At which strain along [001] under uniaxial stress does the minimum direct gap of C (diamond) come to 6.5 eV, within 0.1 eV? This is answered with GLLB-SC in GPAW. The structures used here come from an earlier relaxation with PBE. Values can be obtained at -3, -2, -1 and 0 %, but not in between.

The first run, at 0 %, gives 7.0 eV. Too high a result at the end of the range leaves only one direction open. The first run gave such a result. The next run therefore uses -2 %. It yields 6.5 eV. The target is met at -2 %, with 6.5 eV. In total, two runs were made.